Which of these 12 crystals of four elements reaches a band gap of 0.87 eV, to within 0.04 eV? To find out, we run PBEsol+D3(BJ) calculations in GPAW, one crystal after another. We started from structures that had been relaxed with PBEsol. Each candidate's mean atomic mass is available from the outset and is listed below.

```
candidate          mean atomic mass (u)
Ga2InSb2P (I-4m2)                 88.13
Li2CuHgSb2 (P3m1)                 86.92
Hg10TeSe8S (Cm)                  139.87
Ga2InAsP2 (Imm2)                  65.19
Mg2CdHgTe4 (Cm)                  109.00
AlInHgTe4 (I-4)                  121.83
Cs2SnI3Br3 (Fmm2)                111.66
InCuAu2Sn2 (Immm)                134.95
NaLiCu2O2 (Immm)                  31.50
AlHgBiTe4 (I-4)                  135.28
AlInAsP (Pmm2)                    61.92
Al2Ga2SbAs3 (C2)                  67.49
```

Previous results for crystals of four elements show band gap mostly decreasing as mean atomic mass increases, so the candidates are chosen with that in mind.

1. To begin, we calculate InCuAu2Sn2 and obtain 0.00 eV.
2. The result is below the target. Next is Ga2InAsP2, whose mean atomic mass is lower at 65.19 u, and it comes out at 0.72 eV.
3. Going by a straight line through the last two points, the target should sit at a mean atomic mass of about 50.66 u. The best match still available is AlInAsP, with 61.92 u. Its result is 1.05 eV.

The search ends here without a match. Based on the results so far and the rule that guided the search, the wanted crystal should have a mean atomic mass between 61.92 u and 65.19 u, but none of the untried candidates falls in that range. The closest result came from Ga2InAsP2, at 0.72 eV.